Which of the crystals that contain platinum has the wanted elastic constant C44

The question was which of 10 crystals that contain platinum had an elastic constant C44 of 97.68 GPa, within 2.00 GPa. I calculated the elastic constant C44 for one candidate at a time with EAM in LAMMPS. For each candidate, the volume per atom from earlier calculations is shown in the table.

```
candidate	structure	volume per atom (Å³)
NiPt	P4/mmm	12.61
FeNi4Pd2Pt	P4mm	12.34
Co5CuPt2	P3m1	12.03
Fe3Co2Pt7	P-4m2	13.23
Fe7CoNi5Pt	P4mm	11.54
Co3Ni4Pd8Pt	R3m	13.40
Co4PdPt5	P4/m	13.16
NiAg2Au4Pt	P4/mmm	16.08
AlPt	CsCl type	15.42
Fe6CoPt	P4/mmm	11.50
```

Earlier results for crystals that contain platinum showed that those with a larger volume per atom mostly had a lower elastic constant C44, so I used that to guide the choice. The first candidate was Co3Ni4Pd8Pt, and its elastic constant C44 came out as 51.14 GPa. Too low, so I moved to a smaller volume per atom and tried Fe6CoPt, whose volume per atom is 11.50 Å³. The result was 129.68 GPa. The last two points, on a straight line, pointed to a volume per atom of about 12.27 Å³. Among the remaining crystals, FeNi4Pd2Pt with 12.34 Å³ was closest. It gave 93.72 GPa. From a linear estimate based on the last two results, the target corresponded to a volume per atom of roughly 12.25 Å³. The closest remaining candidate was Co5CuPt2, at 12.03 Å³, which gave 51.82 GPa. The step to Co5CuPt2 led away from the target, against expectation, so the volume per atom did not tell the whole story. The search continued. Since the value was too low, I went for Fe7CoNi5Pt, with a smaller volume per atom of 11.54 Å³. It came out at 99.01 GPa. That matched the target of 97.68 GPa within the tolerance, which made this crystal the answer.